At which strain along [0001] under uniaxial stress does the volume per atom of TaNbC2 (R-3m) reach 11.26 Å³, within 0.01 Å³? We answer this with r2SCAN calculations in the unnamed code. The search is limited to the settings 0, +0.75, +1.5 and +2.25 %.

At 0 %, the first calculation yields 11.18 Å³.

The value so far is too low. Since stretching a crystal usually gives it more volume, the search moves to +1.5 %, which gives 11.26 Å³.

The result matches the target of 11.26 Å³ within the tolerance, and the search stops after two runs.